### Finding a chosen maximum gap near the Fermi level among aluminium-doped crystals

Target: a maximum gap near the Fermi level of 3.138 eV, within 0.100 eV, for one of 12 aluminium-doped crystals. Calculations are done one at a time with r2SCAN in VASP 6.6.1. From previous calculations, the distance to the site's neighbours of each candidate is listed below.

| candidate | crystal structure | defect | mean distance to neighbours (Å) |
|---|---|---|---|
| Si3N4 | I-43d | Al-doped, cell of 28 atoms | 1.855 |
| TiSn3SeS7 | Cm | Al-doped, cell of 24 atoms | 2.442 |
| Ba2ZnGe2O7 | P-42_1m | Al-doped, cell of 24 atoms | 1.757 |
| Si3GeO8 | C2 | Al-doped, cell of 24 atoms | 1.732 |
| ZrC | P6_3mc | Al-doped, cell of 36 atoms | 2.099 |
| WSnO5 | C2 | Al-doped, cell of 28 atoms | 1.936 |
| CdS | wurtzite | Al-doped, cell of 36 atoms | 2.293 |
| GeC | P3m1 | Al-doped, cell of 30 atoms | 2.001 |
| Cd5HgS6 | Pm | Al-doped, cell of 24 atoms | 2.293 |
| Rb2SnCl6 | Fm-3m | Al-doped, cell of 36 atoms | 2.315 |
| Sc5InN6 | P2/m | Al-doped, cell of 24 atoms | 2.174 |
| Ga4GeO8 | C2/m | Al-doped, cell of 26 atoms | 1.927 |

Choice of candidate uses a trend from earlier results: among aluminium-doped crystals, those with a larger distance to the site's neighbours mostly have a smaller maximum gap near the Fermi level.

The first calculation, for Al-doped TiSn3SeS7, gives 0.554 eV. To bring the value up, Al-doped GeC is chosen (distance to the site's neighbours 2.001 Å, smaller). Result: 2.102 eV. The result is below target. Next comes Al-doped Si3N4, whose distance to the site's neighbours is smaller at 1.855 Å, and it gives 4.567 eV. Linear estimate: target at a distance to the site's neighbours near 1.940 Å. Of the remaining candidates, Al-doped WSnO5 at 1.936 Å comes closest. Result: 1.922 eV. By a straight-line estimate the target lies at a distance to the site's neighbours of about 1.899 Å. Next is Al-doped Ga4GeO8 (1.927 Å), the closest left: 3.146 eV. This crystal fits the target, and the search ends after five runs.